This entry records a search among 14 films that contain oxygen for one with an electron affinity of 5.53 eV, to within 0.10 eV. Candidates are calculated one after another using PBE+D3 in GPAW 26.7.0. The crystal structures were relaxed beforehand with PBEsol. From previous calculations, the following values of the band gap are known for the candidates.

| candidate | crystal structure | film | band gap (eV) |
|---|---|---|---|
| MgO(110) | rock salt | 17.9 Å | 2.2 |
| CeO2(111) | fluorite | 6.2 Å | 1.9 |
| GaInO3(0001) | R-3 | 18.8 Å | 1.7 |
| GeTe2O6(010) | P2_1/c | 10.3 Å | 2.4 |
| AgIO4(100) | I-42m | 5.2 Å | 1.1 |
| Si2N2O(110) | Cmc2_1 | 9.4 Å | 3.7 |
| Sn3PbO8(100) | Cmmm | 10.2 Å | 0.5 |
| BeO(001) | P4_2/mnm | 6.7 Å | 5.3 |
| TeO2(001) | P4_32_12 | 9.3 Å | 2.4 |
| Lu2O3(0001) | P-3m1 | 5.6 Å | 3.4 |
| Cd2H2BrClO2(11-20) | P3m1 | 9.2 Å | 2.7 |
| SiO2(0001) | P3_221 | 9.1 Å | 3.8 |
| Ga2O3(100) | C2/m | 17.9 Å | 2.3 |
| SnSiO4(100) | Pmn2_1 | 8.9 Å | 0.6 |

Previous results for films that contain oxygen point to an opposing tendency, namely that a larger band gap mostly accompanies a smaller electron affinity. This informs the choice.

For Ga2O3(100), the first candidate, the calculation gave 4.73 eV. The value lies below the target. The next calculation was for CeO2(111), which has a smaller band gap (1.9 eV), and the result was 4.30 eV. The result for CeO2(111) moved away from the target, contrary to the rule of thumb. The band gap is evidently not the sole factor. The search continues. As the value is too low, the search moved to a smaller band gap, choosing SnSiO4(100) (0.6 eV). The calculation gave 5.79 eV. The value lies above the target. The next calculation was for AgIO4(100), which has a larger band gap (1.1 eV), and the result was 5.53 eV. This identifies the crystal in question, and no further candidates were examined.